The search covers 10 crystals that contain arsenic. Minimum direct gap is calculated successively with PBEsol in GPAW with local orbitals until a value within 0.1 eV of 2.9 eV is found. All structures had been relaxed beforehand using r2SCAN.

The following table lists the known mean atomic mass of each candidate.

```
candidate           mean atomic mass (u)
KAs4ClO6 (P6/mmm)                     39
NaBeAs (P6_3/mmc)                     36
KAs4BrO6 (P6/mmm)                     43
KAs4IO6 (P6/mmm)                      47
AlAs (zinc blende)                    51
Sc2In2As3F3 (C2)                      60
GeAs2Te2S2 (Cm)                       77
Ga2InAsP2 (I-4m2)                     65
BAs (zinc blende)                     43
In4AsP3 (Cm)                          78
```

In earlier results for crystals that contain arsenic, mean atomic mass and minimum direct gap mostly move in opposite directions: a higher mean atomic mass means a smaller minimum direct gap. This informs which candidate is tried.

Candidate 1: Ga2InAsP2, result 0.7 eV. Since the value is below the target, KAs4ClO6 is chosen for its lower mean atomic mass (39 u). Result: 3.2 eV. The value is too high. KAs4BrO6, whose mean atomic mass is higher at 43 u, is calculated next and gives 3.1 eV. A straight line through the last two results puts the target at a mean atomic mass of about 51 u. Of the candidates left, AlAs comes nearest, at 51 u, and it gives 1.9 eV. This is too low, so a crystal with a lower mean atomic mass is next: KAs4IO6, with 47 u. It gives 2.9 eV. The crystal sought has been found, after five runs.